# Worked example: a target volume per atom among crystals of space group Cmc2_1

Exercise: which of 8 crystals of space group Cmc2_1 has a volume per atom of 30.2 Å³, within 0.3 Å³? The volume per atom is calculated with Stillinger-Weber in LAMMPS 22 Jul 2025, one candidate at a time. For each candidate, the mean atomic mass is given:

| candidate | mean atomic mass (u) |
|---|---|
| CdHg2S3 | 102 |
| Zn2CdSe3 | 80 |
| Zn2CdTe3 | 104 |
| Zn3Se2S | 64 |
| Zn2CdS3 | 57 |
| Cd3TeS2 | 88 |
| Cd2HgTe3 | 135 |
| CdHg2Se2S | 117 |

Earlier results for crystals of space group Cmc2_1 show mean atomic mass and volume per atom mostly rising together: a higher mean atomic mass, a larger volume per atom. The next candidate is chosen accordingly.

Calculating Cd3TeS2 first yields a volume per atom of 27.6 Å³. This is too low, so a crystal with a higher mean atomic mass comes next: Zn2CdTe3, with a mean atomic mass of 104 u. It gives 30.1 Å³. This is the one looked for. It agrees with 30.2 Å³ within the tolerance.